Which of 12 films that contain oxygen has an electron affinity of 4.08 eV, within 0.10 eV? Each candidate is calculated in turn. The calculations use revPBE in SIESTA. Each candidate already has a calculated band gap. The values are as follows.

| candidate | crystal structure | film | band gap (eV) |
|---|---|---|---|
| Ag2O(111) | – | 8 Å, O at the surface | 0.669 |
| Ta2O5(010) | Pmmn | 19.7 Å | 1.103 |
| YTaO4(100) | I-4m2 | 8.0 Å | 3.515 |
| HfGeO4(10-10) | P6_3mc | 5.2 Å | 1.237 |
| Nb2O5(100) | C2/m | 12.9 Å | 1.379 |
| Ag6SO2(111) | – | 8 Å, S at the surface | 0.935 |
| HfO2(100) | P4_2/nmc | 5.4 Å | 2.818 |
| In2O3(0001) | R-3c | 7.4 Å | 1.605 |
| Ag6SeO2(111) | – | 8 Å, Se at the surface | 0.881 |
| TiO2(001) | rutile | 4.4 Å | 1.302 |
| TiSnO4(010) | – | 10 Å, O at the surface | 1.358 |
| NaBiO2(001) | C2/c | 9.6 Å | 1.750 |

Earlier results for films that contain oxygen show a trend. Those with a larger band gap mostly have a smaller electron affinity. This guides the choice. The rule applies only to films that contain oxygen. First candidate: NaBiO2(001). The calculation gives 2.44 eV. The result is too low. Next comes Ag2O(111), with a smaller band gap of 0.669 eV. Its value is 4.55 eV. Drawn straight through the last two results, the line meets the target near 0.910 eV in band gap. Ag6SO2(111) comes nearest of the rest, at 0.935 eV. The value is 4.46 eV. This lies above the target. The search moves to a larger band gap. The candidate is HfGeO4(10-10) (1.237 eV), and it gives 4.20 eV. Linear estimate: the target lies at a band gap of about 1.376 eV. Among those left, Nb2O5(100) is closest, with 1.379 eV. It gives 4.15 eV. It matches the target of 4.08 eV. The search stops after five runs.